### The pressure required for a prescribed lattice parameter a in WS3 (P6/mmm)

Using tblite at the GFN1-xTB level, I search for the pressure that brings the lattice parameter a of WS3 (P6/mmm) to 8.9062 Å, with a tolerance of 0.0070 Å. Calculations were feasible at 0, 1, 2, 3 and 4 GPa and at no other setting.

At 1 GPa, the first calculation yields 9.0166 Å. At this point my result was too high. It is known that pressure usually shortens the lattice parameters, so the next setting I chose was 2 GPa, and it yielded 8.9784 Å. Drawing a straight line through the two most recent results, I place the target at about 3.9 GPa. The calculation at 4 GPa, the closest setting available, yields 8.9078 Å. This is close enough to 8.9062 Å to meet the tolerance, and I stopped there.